Searching crystals that contain silicon for a target mean nearest-neighbour distance

Among 11 crystals that contain silicon, the aim is to find one whose mean nearest-neighbour distance equals 1.58 Å to within 0.03 Å. Candidates are calculated one after another with LDA in CP2K. For all candidates, the mean atomic mass is already available, as listed below.

```
candidate  structure  mean atomic mass (u)
Si3C5             Cm                    18
SiSnC           C2/m                    53
Si2SnC3         Imm2                    35
Si7Pb           Amm2                    50
Si3GeC2        I-4m2                    30
Si12Ge3Sn        R3m                    42
Si5SnN8           Pm                    27
Ti4Si3Ge        P2/m                    44
CaMgSiCO6         R3                    20
Si6GeC5         P31m                    25
Si3SnC2       Cmc2_1                    38
```

Within crystals that contain silicon, earlier results link a higher mean atomic mass to a larger mean nearest-neighbour distance in most cases. The candidates are chosen accordingly.

The search starts with Si3GeC2, whose mean nearest-neighbour distance comes out as 1.97 Å. This result is too high, so the next candidate has a lower mean atomic mass: Si3C5, with 18 u. It gives 1.57 Å. The crystal therefore meets the requirement, and no further candidate is examined.